Target: a surface energy of 0.661 J/m² for SrSi2 (CdI2 type), with a tolerance of 0.005 J/m². The setting to vary is the thickness of a film with (11-20) faces, and the calculations use PET-OMAD-S in UPET. Only the settings 4, 5.9, 7.9 and 9.9 Å are available, so the search is limited to these values.

Run one is at 9.9 Å. It gives 0.651 J/m². The value from the first run, made at the extreme setting, is too low. With only one direction left, we take 5.9 Å next. The result is 0.695 J/m². The target lies between the results at 5.9 Å and 9.9 Å, so we run at 7.9 Å, which lies between them. It gives 0.663 J/m². That result is close enough to the target of 0.661 J/m², and we stop after three runs.